Searching crystals of space group P3m1 that contain carbon for a target formation energy

We search 11 crystals of space group P3m1 that contain carbon for one with a formation energy of −0.42 eV/atom, within 0.04 eV/atom, and calculate each candidate in turn with LDA in the unnamed code. Earlier calculations give the volume per atom for every candidate, as the following table shows.

| candidate | volume per atom (Å³) |
|---|---|
| Ti3Nb3C4 | 12.24 |
| TiSiC2 | 11.31 |
| GeSn2C | 21.14 |
| Si4Ge3C | 17.87 |
| Nb4CN3 | 10.65 |
| Si2GeC | 14.68 |
| Ta3Nb3C4 | 12.82 |
| Hf3Nb3C4 | 13.62 |
| Zr3Ti3C4 | 13.44 |
| Zr3Nb3C4 | 13.87 |
| Si3GeSnC3 | 13.59 |

Earlier results for crystals of space group P3m1 that contain carbon suggest a rule of thumb. If the volume per atom is larger, the formation energy is mostly higher as well, and this steers the search. The first candidate is Nb4CN3, and its formation energy comes out as −1.16 eV/atom. This is too low, so we move to a crystal with a larger volume per atom: Si2GeC, with 14.68 Å³. It gives 0.34 eV/atom. Fitting a straight line to the last two results gives about 12.64 Å³ for the volume per atom. The closest candidate left is Ta3Nb3C4 (12.82 Å³), which yields −0.40 eV/atom. That makes this crystal the one we want, and we stop here.